Dependence of the density of ZrSiC2 (P3m1) on biaxial strain in the (0001) plane

For ZrSiC2 (P3m1), the biaxial strain in the (0001) plane was sought at which the density equalled 4.366 g/cm³ to within 0.010 g/cm³. The density was calculated with PBE using VASP 6.6.1. The calculations were restricted to -2, -1, 0, +1 and +2 %, and no other settings were available.

The first run, at -1 %, gave 4.484 g/cm³. The current value was too high, and because stretching a crystal usually lowers its density, the search turned to the side this implied. At +1 % the result was 4.360 g/cm³.

The value was within the tolerance, so the search concluded after two runs. Interpolated between the runs, a value of exactly 4.366 g/cm³ corresponded to about +0.90 %.